### Searching crystals that contain zinc for a wanted band gap

Here it is shown how one of 10 crystals that contain zinc can be found with a band gap within 0.200 eV of 5.618 eV. Each calculation is made with HISS in the unnamed code and covers a single candidate. For the relaxation of the crystal structures, which was done before these calculations, HSE06 had been used. Each candidate has a known mean atomic mass, and these values are listed in the following table.

```
candidate          mean atomic mass (u)
ZnSe (P6_222)                        72
ZnInAsSe (R3m)                       84
TaZn2N3 (Cmc2_1)                     59
ZrZnN2 (P3m1)                        46
MgZn2P2 (P-3m1)                      43
Zn2GaNO2 (Cmc2_1)                    41
Sr2ZnAsP (Cmc2_1)                    69
ZnSe (R3m)                           72
ZnMoO4 (P2/c)                        38
ZnSiO3 (R-3)                         28
```

In earlier results for crystals that contain zinc, crystals with a higher mean atomic mass mostly showed a smaller band gap. Candidates are therefore picked with this trend in mind.

A value of 3.448 eV is obtained for Zn2GaNO2, the first candidate. A lower mean atomic mass should bring the value up, so ZnSiO3 is chosen, with 28 u. Its result is 7.139 eV. By a linear estimate through the last two points, a mean atomic mass of about 33 u would be needed. Of the candidates not yet calculated, ZnMoO4 comes nearest, at 38 u, and its result is 4.412 eV. The search ends without a match. From the results obtained so far and the rule used to guide the search, the wanted crystal is expected to have a mean atomic mass between 28 u and 38 u, but none of the untried candidates falls in that range. The closest result, 4.412 eV, was obtained for ZnMoO4.